Goal: a minimum direct gap of 7.52 eV (tolerance 0.01 eV) for LiBO2 (P2_1/c), by adjusting the strain along [001] under uniaxial stress. Method: HSE06@PBE in GPAW. Structural relaxation was done separately, with PBEsol, before these runs. Calculations can be carried out at -2.25, -1.5, -0.75 and 0 % and at no other setting.

The first run, at -1.5 %, gave 7.58 eV. The value is above the target. To find the direction, I tried -0.75 %, which gave 7.51 eV. The result lies within the tolerance of the target, so no further runs are needed. I estimate by interpolation that exactly 7.52 eV is reached at about -0.857 %.